Calculations with PET-OMat-S, performed in UPET 0.3.1, are used to determine the thickness of a film with (11-20) faces at which AlP (wurtzite) attains a mean nearest-neighbour distance of 2.348 Å, within 0.001 Å. The setting can take only the values 5.8, 9.7, 13.5 and 17.4 Å, and no others are available for calculation.

Starting at 13.5 Å, the calculation gives 2.354 Å. Since the value is too high and its dependence on the setting is not yet known, a further run is made at 17.4 Å. It gives 2.360 Å. The next run reverses direction, to 9.7 Å, as the last step moved away from the target. It gives 2.348 Å. As this is within the tolerance of the target value, no further runs were made. The search required three runs.

A complete list of the runs, in the order in which they were made, is given in the table below.

| thickness (Å) | mean nearest-neighbour distance (Å) |
|---|---|
| 13.5 | 2.354 |
| 17.4 | 2.360 |
| 9.7 | 2.348 |